Calculations with PET-MAD-S 1.6, performed in UPET 0.3.1, are used to determine the share of Al replaced by In at which Al (hcp) attains a lattice parameter a of 2.816 Å, to within 0.001 Å. The set of settings at which calculations were possible is limited to 0, 1.39, 2.08 and 3.12 %.

Calculated at 2.08 %, the value is 2.829 Å.

Being too high, the first value calls for a second run, since the appropriate direction cannot be inferred from one result. At 1.39 %, the value is 2.825 Å.

Since the last step fell short, the next run proceeds further in the same direction, to 0 %. It gives 2.816 Å.

This lies within the tolerance around the target of 2.816 Å, and the search ends after three runs.

The runs described above are collected in the following table, in the order in which they were carried out.

| share replaced (%) | a (Å) |
|---|---|
| 2.08 | 2.829 |
| 1.39 | 2.825 |
| 0 | 2.816 |